For AlGaIn2O6 (P-6m2), the task is to locate the strain along [0001] under uniaxial stress that gives a minimum direct gap of 3.383 eV, with a tolerance of 0.008 eV. The runs are done with HSE06@PBE in GPAW 26.7.0. The crystal structures used here had been relaxed beforehand with PBE. Runs exist for 0, +1, +2 and +3 % and for no other settings, so the question has to be answered on this grid.

We start at 0 % and obtain 3.500 eV.

Since the first run, made at the end of the range, gave a value that was too high, every setting that could lower it lies on the same side. We take +1 % next and find 3.454 eV.

From a straight line through the two latest points, the target should lie near +2.5 %. The closest setting available, +3 %, yields 3.363 eV.

Since the results at +1 % and +3 % bracket the target, we choose +2 %, which lies between them, and obtain 3.405 eV.

No setting meets the tolerance. The target of 3.383 eV falls between the results for the neighbouring settings +2 % and +3 %, and there is no setting between these two to try. Of the two, +3 % comes closer, giving 3.363 eV. Interpolating linearly, we would expect the target near +2.5 %.